A search among films that contain nickel for a given maximum atomic spin moment

The goal was to identify which of 11 films that contain nickel has a maximum atomic spin moment of 2.75 μB to within 0.10 μB. For this purpose, the maximum atomic spin moment was calculated with LDA (VWN) in FLEUR MaX-R8.1, one candidate after another. The geometries underlying these results were relaxed with PBE in a preceding step.

The table below lists the density of states near the Fermi level of each candidate, as known from earlier calculations.

```
candidate        crystal structure                     film  DOS within 0.2 eV of the Fermi level (states/eV per atom)
Fe2NiRu(110)                P4/mmm                    4.2 Å                                                       1.84
MnFeNi2(110)                  Pmmm                    8.3 Å                                                       0.88
MnFe2CoNi2(001)               P2/m                    6.1 Å                                                       0.90
FeNi3(111)                       –  10 Å, Ni at the surface                                                       0.93
Fe5Co6Ni9(111)                   –  10 Å, Co at the surface                                                       1.04
Fe5Ni9Pd6(111)                   –  10 Å, Pd at the surface                                                       0.85
NiPdIr(0001)                     –  13 Å, Pd at the surface                                                       1.50
Co5Ni2(111)                      –  14 Å, Ni at the surface                                                       1.29
NiPt(110)                   P4/mmm                    7.7 Å                                                       1.77
NiIr2(0001)                      –  13 Å, Ir at the surface                                                       1.67
NiRhIr(0001)                     –  13 Å, Rh at the surface                                                       1.71
```

Since earlier results for films that contain nickel show that a smaller maximum atomic spin moment is mostly found where the density of states near the Fermi level is higher, the search was directed accordingly.

The search started with MnFeNi2(110), whose maximum atomic spin moment comes out as 3.56 μB. As the value lies above the target, the search continued with Fe5Co6Ni9(111), which has a higher density of states near the Fermi level of 1.04 states/eV per atom and gives 2.83 μB. This crystal is therefore the one sought, and the search ended after two runs.